# Adjusting the pressure until Mg3ZnO4 (Pm-3m) has the required band gap

The question is which pressure gives Mg3ZnO4 (Pm-3m) a band gap of 3.40 eV, to within 0.03 eV. I answered it with r2SCAN calculations in the unnamed plane-wave code. Runs are only available at 0, 5, 10, 15 and 20 GPa.

A first run at 0 GPa gives 3.05 eV. Since the starting run used an extreme setting and fell short, everything left lies on one side of it. 5 GPa is next and gives 3.21 eV. A linear estimate from the last two runs points to about 10.9 GPa, so I ran the nearest setting, 10 GPa: 3.35 eV. Right direction, but not far enough, so next is 15 GPa: 3.49 eV. The target of 3.40 eV lies between the results for 10 GPa and 15 GPa, which are adjacent settings, yet neither is within the tolerance. 10 GPa comes closest at 3.35 eV. Linear interpolation puts the crossing near 11.8 GPa.